The question was at which biaxial strain in the (001) plane the volume per atom of Sr2TiSnO6 (I4/m) would reach 13.207 Å³, within 0.040 Å³. Calculations with optB88-vdW in SIESTA were used to answer it. Only the settings -2.4, -1.2, 0, +1.2 and +2.4 % were open to calculation.

A first run was made at −1.2 %. It gave 12.811 Å³. Because stretching a crystal usually gives it more volume, and the value up to this point was too low, 0 % was taken as the next setting. It yielded 13.008 Å³. The last two runs, joined by a straight line, pointed to about +1.2 %. The next run was therefore made at +1.2 %, the nearest setting available, and gave 13.216 Å³. With 13.216 Å³ at +1.2 %, the target was met, and no further runs were needed. The search had taken three runs.